# Searching among crystals of three elements for a chosen density

Suppose we need a crystal with a density of 4.80 g/cm³, within 0.30 g/cm³, from a set of 12 crystals of three elements. Calculations with PBE in VASP 6.6.1 are done for one candidate after another. For each candidate, the mean atomic mass is known in advance, as listed here.

<table>
<tr><th>candidate</th><th>structure</th><th>mean atomic mass (u)</th></tr>
<tr><td>Li2LaIn</td><td>Heusler</td><td>66.9</td></tr>
<tr><td>Ta4Co7Ge6</td><td>Im-3m</td><td>92.5</td></tr>
<tr><td>ZrSi2N4</td><td>Cc</td><td>29.1</td></tr>
<tr><td>ZrSi2N4</td><td>P2_1/m</td><td>29.1</td></tr>
<tr><td>V6CoNi</td><td>Pm-3</td><td>52.9</td></tr>
<tr><td>W4MoN5</td><td>Amm2</td><td>90.1</td></tr>
<tr><td>TiZnBi2</td><td>P3m1</td><td>132.8</td></tr>
<tr><td>Fe2SbP</td><td>P-6m2</td><td>66.1</td></tr>
<tr><td>Ti8Si5Ge3</td><td>Cm</td><td>46.3</td></tr>
<tr><td>Al5AsP4</td><td>R3m</td><td>33.4</td></tr>
<tr><td>CdPtPb</td><td>half-Heusler</td><td>171.6</td></tr>
<tr><td>Si6GeC5</td><td>Pm</td><td>25.1</td></tr>
</table>

For crystals of three elements, a higher mean atomic mass mostly goes with a higher density, as earlier results show. We use this to choose among the candidates.

The first candidate is ZrSi2N4 (Cc), and its density comes out as 4.39 g/cm³. Since the result is too low, we move to Al5AsP4, whose mean atomic mass of 33.4 u is higher. Its result is 2.59 g/cm³. The result for Al5AsP4 moved away from the target, against the rule of thumb, so the mean atomic mass is evidently not all that matters. Being below the target, this points to a higher mean atomic mass, so we try Fe2SbP at 66.1 u. It yields 7.43 g/cm³. From a linear estimate based on the last two candidates, a mean atomic mass of about 48.3 u should meet the target. The nearest remaining crystal is Ti8Si5Ge3, with 46.3 u, and its result is 4.96 g/cm³. This crystal is the one we were looking for, found after four runs.